One of 12 crystals that contain selenium is to be identified whose volume per atom comes to 26.39 Å³, within 0.50 Å³. The candidates are calculated in turn with r2SCAN+rVV10 in VASP 6.6.1. For all candidates the mean atomic mass is available in advance. It is listed below.

```
candidate	structure	mean atomic mass (u)
Pb2TeSe	Pmn2_1	155.24
Mo2SeS3	P3m1	61.18
GeSnSe4	P-3m1	84.54
SnSe	wurtzite	98.84
TiNbTeSe3	P3m1	84.21
SnPbTeSe	Pm	133.12
PbBiSbSe4	R3m	121.97
Nb2Te2SeS	P3m1	92.01
Ge4Te3Se	Pm	94.04
VWSe2S2	P-6m2	76.14
WMoSe2S2	Pm	83.64
PtSnSe2S2	Pm	89.31
```

The selection relies on a trend found earlier for crystals that contain selenium: a higher mean atomic mass mostly accompanies a larger volume per atom. The first candidate is VWSe2S2, whose volume per atom comes out as 19.16 Å³. The value lies below the target. Choosing a higher mean atomic mass, the next candidate is PbBiSbSe4 at 121.97 u, giving 28.44 Å³. This is too high, so a crystal with a lower mean atomic mass is taken next: SnSe, with a mean atomic mass of 98.84 u. It gives 33.54 Å³. Contrary to expectation, the calculation for SnSe moves the result away from the target. The mean atomic mass is therefore not decisive by itself. The search is continued. Being above the target, the result points to a crystal with a lower mean atomic mass. For TiNbTeSe3, with 84.21 u, the calculation gives 23.33 Å³. A straight line through the two latest results reaches the target at a mean atomic mass near 88.59 u. With 89.31 u, PtSnSe2S2 is the nearest remaining candidate and gives 22.33 Å³. Against the expected tendency, PtSnSe2S2 lies further from the target than the previous candidate. The mean atomic mass is thus not the only factor, and the search goes on. Being below the target, the result points to a crystal with a higher mean atomic mass. For Ge4Te3Se, with 94.04 u, the calculation gives 26.38 Å³. At 26.38 Å³, the value for Ge4Te3Se lies within the tolerance, which concludes the search after six runs.